We want the biaxial strain in the (0001) plane that brings the density of Li3Sb (P6_3/mmc) to 2.811 g/cm³. A deviation of up to 0.010 g/cm³ is accepted. The runs use PET-MAD-S 1.6, in UPET. The available settings are 0, +1.2, +2.4 and +3.6 %. No others can be run.

The first run is at 0 %. It gives 3.017 g/cm³.
So far the value is too high. Since stretching a crystal usually lowers its density, the search moves to +2.4 %. The result is 2.875 g/cm³.
On a straight line through the last two results, the target lies at about +3.5 %. At +3.6 %, the nearest available setting, we get 2.807 g/cm³.
The result falls within the tolerance. No further runs are needed.

For reference, the runs are set out below in the order in which they were done.

| strain (%) | density (g/cm³) |
|---|---|
| 0 | 3.017 |
| 2.4 | 2.875 |
| 3.6 | 2.807 |